The task: find the shear strain between [001] and [110] at which AlAs (zinc blende) has a mean nearest-neighbour distance of 2.4274 Å, give or take 0.0009 Å. Each trial is an LDA calculation run in GPAW 26.7.0. For this exercise, a calculation can be done at 0, +1.5, +3 and +4.5 %, but not in between or beyond these values.

We start at 0 %. The result is 2.4406 Å. We began at one end of the range and got a value above the target. The search can only continue in one direction now. Trying +3 % gives 2.4277 Å. The run at +3 % gives 2.4277 Å, which meets the target of 2.4274 Å. In all, the search needed two runs.